# Finding among crystals of space group R3m that contain sulfur a crystal with a given maximum atomic spin moment

The aim is to find, among 8 crystals of space group R3m that contain sulfur, a crystal with a maximum atomic spin moment of 4.19 μB, accepted within 0.06 μB. Each candidate is calculated separately with PBEsol, using Quantum ESPRESSO 7.5.

Before the search begins, the mean nearest-neighbour distance of each candidate is taken from earlier calculations and listed in the table that follows.

\begin{tabular}{lr}
\hline
candidate & mean nearest-neighbour distance (Å) \\
\hline
MnAlSbS & 2.4249 \\
CrAgS2 & 2.3749 \\
MnHgSeS & 2.5674 \\
MnZnSeS & 2.5622 \\
MnCdS2 & 2.4151 \\
CaMnSeS & 2.6782 \\
MnCdSeS & 2.6368 \\
CrCuS2 & 2.2573 \\
\hline
\end{tabular}

Previous results for crystals of space group R3m that contain sulfur point to a common trend, in which candidates with a larger mean nearest-neighbour distance mostly have a larger maximum atomic spin moment. This trend is used to pick the next candidate.

1. Starting with MnZnSeS, the calculated maximum atomic spin moment is 4.10 μB.
2. Since the value is too low, a candidate with a larger mean nearest-neighbour distance is chosen next. This is MnHgSeS, whose mean nearest-neighbour distance is 2.5674 Å, and its result is 2.46 μB.
3. The result for MnHgSeS moved away from the target, against the rule of thumb, so the mean nearest-neighbour distance is not all that decides the outcome. The search continues. To bring the value up, the next candidate should have a larger mean nearest-neighbour distance. The choice is CaMnSeS, at 2.6782 Å, which gives 4.27 μB.
4. The last two results, joined by a straight line, meet the target at a mean nearest-neighbour distance of about 2.6733 Å. Of the remaining crystals, MnCdSeS (2.6368 Å) is closest. It gives 4.21 μB.

This value matches 4.19 μB within the tolerance, so this crystal is the one that was looked for.